The task is to find the thickness of a film with (100) faces at which NbWO4 (Cmmm) has a mean nearest-neighbour distance of 1.965 Å, within 0.001 Å. The calculations use PET-MAD-S 1.6 in UPET. The available settings are limited to 3.5, 6.9, 10.4 and 13.9 Å.

The first run, at 6.9 Å, gives 1.942 Å.

The result lies below the target. The direction is not yet known from a single run. A second run at 13.9 Å gives 1.965 Å.

This is within the tolerance of the target. The search ends with two runs in total.